**Screening crystals of space group Cm that contain antimony by Young's modulus**

I am looking for a crystal among 13 crystals of space group Cm that contain antimony whose Young's modulus is 39.51 GPa, within 2.00 GPa. Each candidate is calculated in turn with SevenNet-l3i5 in SevenNet. The following table shows the mean nearest-neighbour distance of the candidates, as obtained in earlier calculations.

```
candidate      mean nearest-neighbour distance (Å)
AlGa2InSb2AsP                                 2.52
GaIn5Sb2As3P                                  2.63
In8SbN7                                       2.23
Al2Ga2InSbAs4                                 2.53
AlGa4Sb2As3                                   2.53
Bi2SbAs3                                      2.71
HfSnPb4Sb2O13                                 2.10
Ga7SbAs2P4                                    2.41
Ga5SbAsPN2                                    2.15
Al7SbAs2P4                                    2.42
In7SbAs2P4                                    2.62
Ga4InSb5                                      2.70
Al6Sb3AsP2                                    2.49
```

For crystals of space group Cm that contain antimony, earlier results suggest that a larger mean nearest-neighbour distance mostly goes with a lower Young's modulus, and the choice of candidates follows this.

1. First candidate: AlGa4Sb2As3, with a Young's modulus of 64.18 GPa.
2. That is too high, so the next candidate should have a larger mean nearest-neighbour distance: Ga4InSb5, with 2.70 Å. It gives 40.67 GPa.

This is the crystal that was looked for, so the search ends here.